Finding the biaxial strain in the (001) plane that gives Ti2Ag (I4/mmm) a prescribed density of states near the Fermi level

The density of states near the Fermi level of Ti2Ag (I4/mmm) is to be brought to 0.68 states/eV per atom, with a tolerance of 0.01 states/eV per atom, by varying the biaxial strain in the (001) plane. All values are obtained from PBE calculations in SIESTA. Only a limited set of settings is available for the calculations, namely -1.5, 0, +1.5 and +3 %.

A starting value of 0.78 states/eV per atom is obtained at -1.5 %. The first run was made at the extreme setting, and the value obtained is too high. Only settings on one side remain, so 0 % is taken next. It gives 0.68 states/eV per atom. The required value, 0.68 states/eV per atom, is reproduced within the tolerance, and the search is concluded.